The pressure is adjusted until the change in volume per atom of CoGe (P2_13) lies within 0.500 % of -3.766 %. Each run uses SevenNet-0 as implemented in SevenNet. Only the settings 5, 10, 15 and 20 GPa are accessible in the calculations.

At 15 GPa, the result is -7.130 %.

The value falls short of the target. A second setting, 20 GPa, is tried to see how the result responds. It gives -8.828 %.

A linear estimate from the last two results points to about 5.1 GPa. The run at 5 GPa, the closest available setting, gives -2.821 %.

The target lies between the results at 5 GPa and 15 GPa. The next run is therefore at 10 GPa, between the two. It gives -5.174 %.

Between the neighbouring settings 5 GPa and 10 GPa, the result passes the target of -3.766 %. Neither of the two results is close enough to count. The closest is the one for 5 GPa, at -2.821 %. The target would be reached at about 7.0 GPa if the result varied linearly between them.